The task: find the thickness of a hydrogen-capped film with (11-20) faces that gives Si3Sn (R3m) an ionisation energy of 4.85 eV, within 0.01 eV. We calculate with rVV10 in Quantum ESPRESSO 7.5. Before these calculations we relax all structures with PBE. Only a fixed set of settings is available: 6.1, 8.1, 10.2 and 12.2 Å.

At 12.2 Å the calculation gives 4.70 eV. With the first run placed at the extreme end of the range and its result too low, the search could only move in one direction. 8.1 Å was therefore tried next, giving 4.85 eV. The search ends here. 8.1 Å gives 4.85 eV, which meets the target of 4.85 eV.